Which of 11 crystals of space group P3m1 has a mean nearest-neighbour distance of 2.4595 Å, to within 0.0200 Å? I answer it with r2SCAN in VASP, one candidate after another.

I start from the known mean atomic mass of the candidates, listed here.

| candidate | mean atomic mass (u) |
|---|---|
| Ti3VAl2C2 | 34.07 |
| Al5GaP2N4 | 26.88 |
| LaGdO3 | 68.83 |
| Al3Sb2N | 56.41 |
| MnZnS2 | 46.11 |
| AlIn2SbN2 | 67.73 |
| Mg3HgS4 | 50.22 |
| ZrW2MoN4 | 76.36 |
| MgZn2TeSe2 | 73.43 |
| CsKSn2P2 | 78.56 |
| In2AsP | 83.88 |

The choice follows a trend from earlier results for crystals of space group P3m1: a higher mean atomic mass mostly comes with a larger mean nearest-neighbour distance.

MnZnS2 goes first, at 2.3614 Å.

That is too low, so I take a crystal with a higher mean atomic mass next: Mg3HgS4, whose mean atomic mass is 50.22 u. It gives 2.4646 Å.

This meets the target 2.4595 Å within the tolerance, and the search ends with this crystal.